### Tuning the strain along [001] under uniaxial stress to reach a chosen minimum direct gap in ZnO (rock salt)

Here is the question. At which strain along [001] under uniaxial stress does the minimum direct gap of ZnO (rock salt) reach 3.846 eV, within 0.005 eV? We answer it with HSE06 calculations in VASP 6.6.1. There are runs at -1.5, -0.75, 0, +0.75 and +1.5 %. Those are the only settings we can use.

At 0 %, the first run gives 3.896 eV.

The result is too high. We need a second point to see the trend. At -1.5 % we get 3.898 eV.

Wrong direction. The next run is at +0.75 %, on the other side. The result is 3.846 eV.

That result falls inside the tolerance. The search ends here, with three runs in total.